### On the thickness of a film with (100) faces required for a chosen electron affinity in WO3 (P4/ncc)

This search looks for the thickness of a film with (100) faces at which the electron affinity of WO3 (P4/ncc) equals 7.293 eV, with a tolerance of 0.090 eV. The calculations are done with r2SCAN in VASP 6.6.1. All structures had been relaxed with PBEsol before these calculations. The accessible settings are limited to 5.3, 7.9, 10.5 and 13.2 Å.

The first run, at 13.2 Å, gives 7.633 eV.

A value too high at the extreme setting leaves settings on one side only. Of these, 10.5 Å comes next. Its result is 7.237 eV. The search ends here, after two runs. The result is within the tolerance.